Finding a target ionisation energy among films that contain sodium

This section describes a search among 10 films that contain sodium for an ionisation energy of 5.0 eV, allowing 0.1 eV. Candidates are calculated one at a time with PBEsol in VASP. For each candidate, the band gap is already known from earlier calculations, and we list it below.

| candidate | crystal structure | film | band gap (eV) |
|---|---|---|---|
| Na2O(111) | antifluorite | 16.0 Å | 1.67 |
| Na5Br2Cl3(100) | C2/m | 13.6 Å | 4.43 |
| NaF(110) | rock salt | 9.8 Å | 4.96 |
| NaInSe2(11-20) | R-3m | 7.9 Å | 1.81 |
| NaInS2(11-20) | R-3m | 3.8 Å | 2.62 |
| Na2AgCl3(001) | – | 8 Å, Na at the surface | 1.92 |
| NaAgO(110) | I4/mmm | 19.9 Å | 1.39 |
| Na3LiAgBr2Cl3(100) | Imm2 | 7.9 Å | 2.40 |
| BaNaBi(10-10) | P-62m | 7.4 Å | 0.27 |
| K4NaCl5(010) | Immm | 12.3 Å | 4.93 |

We know from earlier results that, within films that contain sodium, a larger band gap usually comes with a higher ionisation energy, and we let this guide the choice.

1. Our first calculation is for BaNaBi(10-10), and the result is 2.9 eV.
2. To raise the value, the next candidate is NaInS2(11-20), with a larger band gap, namely 2.62 eV. Its result is 5.8 eV.
3. A straight line through the last two results puts the target at a band gap of about 1.97 eV. Of the candidates left, Na2AgCl3(001) comes nearest, at 1.92 eV, and it gives 4.6 eV.
4. The linear estimate from the last two results is a band gap of about 2.15 eV. Among the remaining crystals, Na3LiAgBr2Cl3(100), with 2.40 eV, is nearest, and its value is 5.5 eV.

The outcome of this search is negative. Judging from the values already obtained and from the rule that guided the choice of candidates, the crystal sought would have a band gap somewhere between 1.92 eV and 2.40 eV. Among the candidates not yet tried, there is none in this range. The closest value we obtained was 4.6 eV, for Na2AgCl3(001).